Search over 9 crystals of space group R3m. Target longitudinal speed of sound: 4.98 km/s within 0.10 km/s. Each candidate is a separate PET-MAD-S 1.6 calculation in UPET 0.3.1.

The following table gives the mean nearest-neighbour distance of each candidate. All values come from earlier calculations.

```
candidate   mean nearest-neighbour distance (Å)
Mg4CdSe2S3                               2.4911
HgCdSe2                                  2.6644
BaAsH                                    1.9889
TiWSiC                                   2.2362
GePb2C                                   2.4271
ScInN2                                   2.1195
AlAuN2                                   1.9507
Ge4TeSe3                                 2.6343
GaTlAsP                                  2.4990
```

For crystals of space group R3m, earlier results link mean nearest-neighbour distance and longitudinal speed of sound. A larger mean nearest-neighbour distance mostly means a lower longitudinal speed of sound. The next candidate is chosen on that basis.

Starting candidate: Ge4TeSe3, with 3.02 km/s.

That is too low. Next comes a crystal with a smaller mean nearest-neighbour distance: ScInN2, at 2.1195 Å. It gives 6.22 km/s.

Linear estimate: mean nearest-neighbour distance about 2.3190 Å. Closest left: TiWSiC, at 2.2362 Å. Value: 6.14 km/s.

That is too high. Next comes a crystal with a larger mean nearest-neighbour distance: Mg4CdSe2S3, at 2.4911 Å. It gives 5.01 km/s.

This crystal fits. The search is complete after four runs.